### Reaching a set mean nearest-neighbour distance in SiO2 (rutile) by varying the pressure

Which pressure puts the mean nearest-neighbour distance of SiO2 (rutile) at 1.7648 Å, within 0.0004 Å? Calculations with PBEsol in VASP settle it. Runs are only available at 0, 2.5, 5 and 7.5 GPa.

A first run at 7.5 GPa gives 1.7591 Å.

So far the result is too low. Because pressure usually brings the atoms closer together, the setting moves to 2.5 GPa, which gives 1.7650 Å.

Close enough to 1.7648 Å, so that ends the search after two runs.

Interpolated, the exact value 1.7648 Å falls at about 2.67 GPa.